# How to set the biaxial strain in the (001) plane so that CoSi (P2_13) reaches a chosen density

To find the biaxial strain in the (001) plane that brings the density of CoSi (P2_13) to 6.749 g/cm³ (within 0.020 g/cm³), I ran a series of PBEsol calculations with VASP. The settings available are 0, +1.2, +2.4 and +3.6 %. No other values can be run.

Starting at +2.4 %, the run gives 6.646 g/cm³. At this point the result is too low. The physics helps here: stretching a crystal usually lowers its density. So 0 % is the sensible next step, and it returns 6.849 g/cm³. A linear estimate from the last two runs says about +1.2 %. So the next run is at +1.2 %, the nearest available, giving 6.748 g/cm³. That is within the tolerance, so the search stops here.